At which pressure does LiTa2AgO6 (Cmmm) have a mean nearest-neighbour distance of 2.092 Å, within 0.002 Å? Calculations with CHGNet 0.3.0 in the chgnet package provide the answer. It is worth keeping in mind that the runs are limited to a fixed set of settings, namely 0, 2, 4 and 6 GPa.

The first run, at 0 GPa, gives 2.098 Å. Our current result is too high. We know from physics that pressure usually brings the atoms closer together. This points to 4 GPa as the next setting, and the calculation gives 2.079 Å. A linear estimate based on the last two runs places the target at roughly 1.3 GPa. At 2 GPa, the closest setting we can use, the result is 2.089 Å. The search therefore ends without a setting that reaches the target within the tolerance. The results for 0 GPa and 2 GPa, which sit next to each other in the range, bracket the target of 2.092 Å, but both lie outside the tolerance. The best we can report is 2 GPa, with 2.089 Å, and a linear interpolation places the target at roughly 1.3 GPa.